**Search over strain along [110] under uniaxial stress for the band gap of SiO2 (rutile)**

The aim is the strain along [110] under uniaxial stress at which SiO2 (rutile) has a band gap of 5.470 eV, within 0.020 eV. Runs with PBE in Elk 10.4.9 are used to find it. Before these calculations, all structures had been relaxed with LDA. The available settings are limited to -2, -1, 0, +1 and +2 %.

Starting at 0 % gives a value of 5.662 eV. Too high, but the direction is not yet known, so the next run is at +1 %. It gives 5.565 eV. A linear estimate from the last two results puts the target near +2.0 %. The closest setting is +2 %, which gives 5.466 eV. This meets the target of 5.470 eV within the tolerance, and the search stops after three runs.